Which of the crystals of two elements meets the density requirement

Goal: pick, from 13 crystals of two elements, a crystal with a density of 5.18 g/cm³ within 0.60 g/cm³. The density comes from PBE runs in the unnamed code, one candidate at a time.

We have the mean atomic mass for all candidates in advance, as listed here.

| candidate | structure | mean atomic mass (u) |
|---|---|---|
| AgS | zinc blende | 70.0 |
| Zn3Cl2 | P-3m1 | 53.4 |
| TaC3 | P6_3/mmc | 54.2 |
| MoSb2 | Pn-3m | 113.2 |
| Si3B4 | P-6 | 18.2 |
| TaOs | WC type | 185.6 |
| Sn3Te2 | P4/nmm | 122.3 |
| CaH | rock salt | 20.5 |
| Ta2W3 | I4/mmm | 182.7 |
| ScTa3 | P4/mmm | 147.0 |
| FeNi3 | Cu3Au type | 58.0 |
| Cd7S | P3m1 | 102.4 |
| Ti4C3 | R3m | 32.5 |

Earlier results for crystals of two elements show that a higher mean atomic mass mostly goes with a higher density. This guides the choice of the next candidate. First, Ti4C3 yields 4.27 g/cm³. Below target. Next comes Zn3Cl2, with a higher mean atomic mass (53.4 u), and the result is 3.99 g/cm³. Against expectation, Zn3Cl2 shifts the result away from the target. We conclude that mean atomic mass alone does not control it and continue. To raise the value, we pick a crystal with a higher mean atomic mass, AgS at 70.0 u. It gives 5.03 g/cm³. That value meets the target, which identifies this crystal and ends the search.